**Searching crystals that contain rhenium for a chosen Young's modulus**

The search is for one of 12 crystals that contain rhenium with a Young's modulus of 146.5 GPa, give or take 8.0 GPa. Each candidate is calculated in turn with PBEsol in the unnamed plane-wave code. Earlier calculations already give the formation energy of each candidate, as listed below.

```
candidate            formation energy (eV/atom)
Nb2VRe (P2/m)                           -0.1361
NbRe2 (CdI2 type)                       -0.0178
Sr2VReO6 (Fm-3m)                        -2.5240
ReW3 (P4_2/mmc)                          0.1276
Re3W (P4/mmm)                            0.2107
Ta2Re3 (R-3m)                           -0.1718
Zr2V2ReW (C2/m)                         -0.2386
CrRe2MoO12 (I4/mmm)                     -1.7071
Zr3TiRe8 (P3m1)                         -0.3039
La2ReO5 (P4/n)                          -2.8681
ReGe2 (I4/mmm)                           0.1325
TiTaRe2 (P4mm)                          -0.2102
```

For crystals that contain rhenium, earlier results show that formation energy and Young's modulus tend to rise together: a higher formation energy mostly means a higher Young's modulus. We use this to pick the next candidate. The first candidate is CrRe2MoO12, with a Young's modulus of 299.3 GPa. That is too high, so the next pick has a lower formation energy: La2ReO5, at -2.8681 eV/atom. It gives 150.3 GPa. This is the crystal we were looking for.